Among 12 crystals of space group Cm, the aim is one with an effective electron mass of 0.156 mₑ, within 0.020 mₑ. Candidates are calculated one after another with PBE in VASP 6.6.1.

For each candidate, the band gap is known from previous calculations:

```
candidate,band gap (eV)
Zn2Cd3Te2Se2S,0.4
Sc4AlInSb6,0.9
ScAl3In4N8,1.0
AlGa2In3P6,0.8
Sc2InBN4,0.8
ScAlGa2In2N6,1.2
La2LuAlO6,3.2
Ga3In2P5,0.9
Mg2Hg2TeSe3,0.3
NaLi2C3N3O3,4.7
Na2Bi2TeS3,1.1
Y2GaBN4,0.6
```

For crystals of space group Cm, earlier results show a larger effective electron mass mostly in those with a larger band gap. The search follows this. First candidate: Ga3In2P5, giving 0.074 mₑ. The value is too low, so a larger band gap is needed. ScAlGa2In2N6, at 1.2 eV, gives 0.167 mₑ. This is the crystal in question. The search is finished after two runs.